Here we have 10 films that contain oxygen, and we look for one with an electron affinity of 5.370 eV, within 0.100 eV. The electron affinity is calculated for one candidate at a time with LDA in GPAW. Before these calculations, the crystal structures had been relaxed with a different method, r2SCAN. Each candidate's band gap is known from earlier calculations, as shown in this table:

| candidate | crystal structure | film | band gap (eV) |
|---|---|---|---|
| CuBiSeO(100) | P4/nmm | 7.8 Å | 0.43 |
| YPO4(110) | I4_1/amd | 12.2 Å | 4.74 |
| MgO(11-20) | wurtzite | 13.2 Å | 3.09 |
| TiO2(001) | P2_1/c | 10.0 Å | 2.60 |
| GeSnO4(100) | P-42_1m | 6.9 Å | 1.68 |
| BaTeO3(001) | P2_1/m | 13.5 Å | 2.68 |
| SnSiO4(010) | Cmmm | 12.9 Å | 1.48 |
| Zn2AgBO4(100) | I-42m | 4.7 Å | 1.09 |
| MgZnO2(11-20) | P-6m2 | 7.0 Å | 1.32 |
| TiSiO4(010) | Pmc2_1 | 15.3 Å | 2.89 |

For films that contain oxygen, a larger band gap mostly goes with a smaller electron affinity, as earlier results show. That helps us decide which candidate to try.

First we calculate SnSiO4(010) and get an electron affinity of 5.979 eV.

Too high. So we look for a larger band gap and choose GeSnO4(100), at 1.68 eV. Its result is 6.406 eV.

GeSnO4(100) moved us away from the target, which the rule of thumb did not predict. This shows that the band gap is only part of the story. We continue the search. To bring the value down, we go to a crystal with a larger band gap: TiO2(001), at 2.60 eV. This gives 5.408 eV.

This crystal meets the target of 5.370 eV, so no more candidates need to be checked. In total the search took three runs.